Among 9 crystals of three elements, the search is for one with a band gap of 1.313 eV within 0.100 eV, using PBE+D3(BJ) calculations in GPAW, one candidate at a time. Before these calculations, all structures were relaxed with PBE.

Already known for all candidates, the mean atomic mass is listed below.

| candidate | mean atomic mass (u) |
|---|---|
| Li2AgBr3 (C2/m) | 60 |
| Cd3SeS2 (P3m1) | 80 |
| GaAlN2 (Pmn2_1) | 31 |
| MgCdSe2 (P3m1) | 74 |
| Zn3Ag3Sn2 (Pmm2) | 95 |
| AlInS3 (R3c) | 48 |
| AlIn3Sb4 (Amm2) | 107 |
| Cd2AsCl (R-3m) | 84 |
| CdBi2S4 (I-42d) | 94 |

Earlier results for crystals of three elements show that those with a higher mean atomic mass mostly have a smaller band gap, and this guides the choice.

The search opens with CdBi2S4, which gives 1.005 eV.

Since the result is below the target, the next candidate has a lower mean atomic mass. The choice is Cd2AsCl (84 u), which gives 0.000 eV.

With Cd2AsCl, the result moves away from the target, so the mean atomic mass cannot be all that matters. The search proceeds. Since the result is below the target, the next candidate has a lower mean atomic mass. The choice is AlInS3 (48 u), which gives 1.377 eV.

Its value matches the target of 1.313 eV within the tolerance, so the search ends here.